Using revPBE in SIESTA, I vary the biaxial strain in the (0001) plane until the mean nearest-neighbour distance of Ca2N (R-3m) is 2.439 Å to within 0.002 Å. Runs are possible at -1.5, -0.75, 0, +0.75 and +1.5 % and at no other setting.

Run 1 at 0 %: 2.444 Å.
The current value is too high, and stretching a crystal usually moves its atoms apart. That points me to −1.5 %, which came out at 2.422 Å.
The results at −1.5 % and 0 % bracket the target. I ran −0.75 % between them and got 2.433 Å.
I found no setting that works. Between the adjacent settings −0.75 % and 0 % the result passes through 2.439 Å, but neither run is within tolerance. The nearer one is 0 % at 2.444 Å. Drawing a straight line between the two results, I would expect the target at roughly −0.34 %.